**A wanted volume per atom for LaYAl2O6 (R32) by adjusting the strain along [0001] under uniaxial stress**

At which strain along [0001] under uniaxial stress does the volume per atom of LaYAl2O6 (R32) reach 10.489 Å³, within 0.008 Å³? Runs with MACE-MPA-0+D3(BJ) in MACE 0.3.16 answer this. Only the settings -2.4, -1.6, -0.8 and 0 % are available for calculation, and no values in between can be run.

The search begins at 0 %, with a result of 10.594 Å³. It is known that stretching a crystal usually gives it more volume. Because the current value is too high, the next run used -0.8 % and obtained 10.542 Å³. Drawing a straight line through the last two results puts the target near -1.62 %. The run at -1.6 %, the nearest setting, gives 10.490 Å³. Since the result is within the tolerance, the search ends.

All runs are collected in the following table in the order they were carried out.

| strain (%) | volume per atom (Å³) |
|---|---|
| 0 | 10.594 |
| -0.8 | 10.542 |
| -1.6 | 10.490 |